Determination of the biaxial strain in the (001) plane at which Mg2Si (antifluorite) attains a given mean nearest-neighbour distance

For Mg2Si (antifluorite), the mean nearest-neighbour distance depends on the biaxial strain in the (001) plane. The aim is to find the setting that gives 2.715 Å within a tolerance of 0.002 Å, and PBEsol calculations in Quantum ESPRESSO are used for this. It is assumed that runs are possible at -2.4, -1.6, -0.8 and 0 % and at no other settings.

The first run, at 0 %, gives 2.737 Å.

It is known that stretching a crystal usually moves its atoms apart. With the current value too high, the setting is therefore moved to -1.6 %, and 2.714 Å is obtained.

Since this lies within the tolerance, no further run is needed.